# Finding the biaxial strain in the (001) plane that gives Cu2ZnSnSe4 (I-4) a chosen volume per atom

At which biaxial strain in the (001) plane does the volume per atom of Cu2ZnSnSe4 (I-4) come to 23.02 Å³, within 0.02 Å³? We determine this with r2SCAN in GPAW. Calculations are possible at -2.25, -1.5, -0.75 and 0 % and at no intermediate or further settings.

The search begins at 0 %, where the result is 23.13 Å³. So far the result is too high, and stretching a crystal usually gives it more volume. The search therefore continues with -1.5 % and obtains 22.87 Å³. The last two runs, joined by a straight line, point to about -0.63 %. At -0.75 %, the nearest available setting, the result is 23.01 Å³. This lies within the tolerance of the target, so the search ends.